Among 11 crystals that contain mercury, a crystal with a maximum zone-centre phonon frequency without LO shift of 157 cm⁻¹ within 8 cm⁻¹ is sought. The candidates are calculated one after another with PET-MAD-S 1.6 in UPET 0.3.1.

The mean atomic mass is already known for each candidate and is listed in the following table.

\begin{tabular}{lrr}
\hline
candidate & structure & mean atomic mass (u) \\
\hline
AlGaHgSe4 & I-4 & 87.60 \\
MgHgS2 & R3m & 72.25 \\
InHgAsS3 & Cc & 81.09 \\
Cd2Hg5S7 & R3m & 103.73 \\
Cs2HgGeBr6 & P4/mmm & 101.85 \\
K2HgSnTe2S2 & Fmm2 & 89.60 \\
AuHgPbAs2 & Cm & 150.92 \\
HgPbS2 & P4/mmm & 117.98 \\
HgPbSeS & R3m & 129.71 \\
Hg3Pt2Sn & R3m & 185.11 \\
CdHgTeS & P3m1 & 118.16 \\
\hline
\end{tabular}

Among crystals that contain mercury, a higher mean atomic mass has been found in earlier results to go mostly with a lower maximum zone-centre phonon frequency without LO shift, and the selection was guided accordingly.

The first candidate is HgPbSeS, for which a maximum zone-centre phonon frequency without LO shift of 193 cm⁻¹ is obtained. The value is too high, and AuHgPbAs2, having a higher mean atomic mass of 150.92 u, is therefore examined. It gives 248 cm⁻¹. For AuHgPbAs2, the result departs from the target rather than approaching it, which shows that the mean atomic mass does not fully determine the outcome. The search proceeds. To lower the result, a crystal with a higher mean atomic mass is selected: Hg3Pt2Sn (185.11 u). Its calculation yields 151 cm⁻¹. This crystal is therefore the one that was sought, and the search was concluded after three runs.